The task is to pick, from 12 crystals that contain aluminium, a crystal with a density of 4.38 g/cm³ within 0.30 g/cm³. We calculate the density with LDA in VASP, one candidate at a time. The candidates and their known mean atomic mass are these:

| candidate | structure | mean atomic mass (u) |
|---|---|---|
| ScAlBi2O6 | P-6m2 | 59 |
| HfTa3Al2C2 | P3m1 | 100 |
| Y6ScAlN8 | C2/m | 45 |
| ScAlN2 | R3m | 25 |
| KZr2AlO6 | Amm2 | 34 |
| Al3Ag5 | C2 | 78 |
| ZrAlPb2 | Pmma | 133 |
| La2AlRuO6 | P4/mmm | 50 |
| Sc2AlN3 | Immm | 26 |
| ScAl6Ga3In2P12 | P1 | 42 |
| Y2Sc6AlInN10 | P1 | 36 |
| Al2GaN3 | P6_3mc | 28 |

Since earlier results for crystals that contain aluminium show that a higher mean atomic mass mostly goes with a higher density, this trend serves as a guide in the search.

The first candidate is Y6ScAlN8, and its density comes out as 5.76 g/cm³.

The value lies above the target, so the next candidate should have a lower mean atomic mass. We choose Al2GaN3 (28 u) and obtain 4.35 g/cm³.

It matches the target of 4.38 g/cm³, and the search stops with this crystal.